Calculations with GLLB-SC in GPAW 26.7.0 are used to determine the strain along [1-100] under uniaxial stress at which CuCSN (P6_3mc) attains a band gap of 3.287 eV, to within 0.005 eV. It should be said that the structures were not relaxed in these calculations but had been relaxed beforehand with PBEsol. The calculations, however, can be carried out only at the settings -2.4, -1.6, -0.8 and 0 %, and the answer must therefore be sought among these values.

Starting at 0 %, one obtains 3.392 eV. The search began at an end of the available settings, where the result proved too high. With every remaining option on the opposite side, the natural next step was -1.6 %, and it produced 3.327 eV. Drawing a straight line through the last two points, one expects the target near -2.58 %. The run at -2.4 %, the nearest setting to this, yields 3.289 eV. That is close enough to 3.287 eV, so no further run is needed.